For AlInSbP (R3m), the goal is an in-plane stress of 1.2 GPa within 0.3 GPa, and r2SCAN+D3(BJ) calculations in VASP 6.6.1 are used to find the biaxial strain in the (0001) plane that achieves it. Only the settings -2, -1, +1 and +2 % were available for the calculations, and any answer must be drawn from them.

We begin at -1 %, which yields -1.4 GPa. The value so far was too low. Because more stretching needs more tensile stress, the next run used +1 %, which gave 1.3 GPa. After two runs, the setting +1 % gives 1.3 GPa, which meets the target of 1.2 GPa. By interpolation between the runs, the setting for exactly 1.2 GPa is about +0.93 %.